**Finding the strain along [0001] under uniaxial stress that gives Ga3InTe2Se2 (P3m1) a chosen uniaxial stress**

In this part I wanted to find out at which strain along [0001] under uniaxial stress the uniaxial stress of Ga3InTe2Se2 (P3m1) reaches −0.278 GPa, within 0.050 GPa. To answer this I ran calculations with r2SCAN+D3(BJ)-ATM in the unnamed plane-wave code. Runs were possible only at -2, -1, +1 and +2 %, so I had to choose from these values.

My first run, at −2 %, gave −0.575 GPa. Because more stretching needs more tensile stress, and my value was too low, I tried −1 % next and obtained −0.259 GPa. Since this lies within the tolerance, I took it as the final result and stopped. From an interpolation between the runs, −0.278 GPa itself would be reached at about −1.06 %.